## Crystals that contain germanium screened for a given effective hole mass

An effective hole mass of 2.000 mₑ, within 0.070 mₑ, is looked for among 11 crystals that contain germanium. Candidates are calculated singly with LDA in SIESTA.

From earlier calculations, the following values of band gap are available for the candidates:

<table>
<tr><th>candidate</th><th>structure</th><th>band gap (eV)</th></tr>
<tr><td>Ge3SnO8</td><td>Immm</td><td>0.90</td></tr>
<tr><td>MgGeO3</td><td>C2/c</td><td>2.52</td></tr>
<tr><td>MgGe2SnO4</td><td>I4mm</td><td>0.73</td></tr>
<tr><td>MgGeO3</td><td>R-3</td><td>3.80</td></tr>
<tr><td>Mg2SiGeN4</td><td>P2_1</td><td>3.62</td></tr>
<tr><td>TiNiGe</td><td>half-Heusler</td><td>0.71</td></tr>
<tr><td>GeSnBi4Te8</td><td>C2/m</td><td>0.32</td></tr>
<tr><td>Si10GeSn</td><td>Cm</td><td>0.37</td></tr>
<tr><td>GeC</td><td>zinc blende</td><td>1.67</td></tr>
<tr><td>Si9Ge5</td><td>R3m</td><td>0.39</td></tr>
<tr><td>ZrHfTiGeO8</td><td>I-4</td><td>3.14</td></tr>
</table>

For crystals that contain germanium, earlier results indicate that the effective hole mass is mostly larger when the band gap is larger. This trend was applied when selecting candidates.

The search is started with MgGe2SnO4. Its effective hole mass is found to be 0.832 mₑ.

The value lies below the target, and a candidate with a larger band gap is taken: ZrHfTiGeO8 (3.14 eV), which gives 1.868 mₑ.

Following a straight line through the last two results, a band gap of about 3.45 eV should fit. Mg2SiGeN4, with 3.62 eV, is the nearest remaining and gives 1.545 mₑ.

With Mg2SiGeN4, the result moved away from the target instead of toward it. The band gap is evidently not all that counts, and further candidates are tried. Since the value is too low, a larger band gap is looked for. MgGeO3 (R-3) (3.80 eV) is chosen and gives 1.984 mₑ.

This crystal is therefore the one that was sought, and the search ends after four runs.